### Search among crystals that contain magnesium for a crystal with the wanted effective hole mass

We search 13 crystals that contain magnesium for an effective hole mass of 0.812 mₑ, within 0.020 mₑ, running PBE+D3(BJ) in SIESTA on a single candidate at each step. The following table lists the minimum direct gap for each candidate, taken from earlier calculations.

```
candidate,structure,minimum direct gap (eV)
MgZn6CdS8,P-42m,2.233
Rb2Mg2BiSb,P4mm,0.877
Mg3Ag2Te4,P-43m,1.068
MgZn3O4,P-43m,1.442
CaMg2Bi2,P-3m1,0.611
Mg2SiH2O5,Imm2,4.615
MgZnO2,P4/mmm,2.821
MgZnO2,P-4m2,2.026
Mg4CdSe5,R3m,1.818
MgSiAs2,Pna2_1,1.745
Mg7Se6S,Imm2,2.747
Mg4CdTe5,R3m,1.851
MgZn3Te4,Pmm2,1.524
```

The choice follows a trend in earlier results for crystals that contain magnesium: where the minimum direct gap is larger, the effective hole mass is mostly larger as well.

1. First, we calculate MgZn6CdS8 and obtain 0.417 mₑ.
2. Too low, so we turn to Mg7Se6S, whose minimum direct gap of 2.747 eV is larger. It gives 0.826 mₑ.

This meets the target of 0.812 mₑ, and the search stops after two runs.